This search concerned the strain along [100] under uniaxial stress needed for Nb2AsP (Cm) to reach a mean nearest-neighbour distance of 2.5341 Å, within 0.0005 Å. The mean nearest-neighbour distance was calculated with PET-OMAD-S, using UPET. Only the settings -1.6, -0.8, 0, +0.8 and +1.6 % were available for the runs.

The first value obtained, at 0 %, was 2.5370 Å. The result up to this point had been too high. As stretching a crystal usually moves its atoms apart, -0.8 % lay on the side that should correct this, and it gave 2.5341 Å. This met the target within the tolerance, which concluded the search.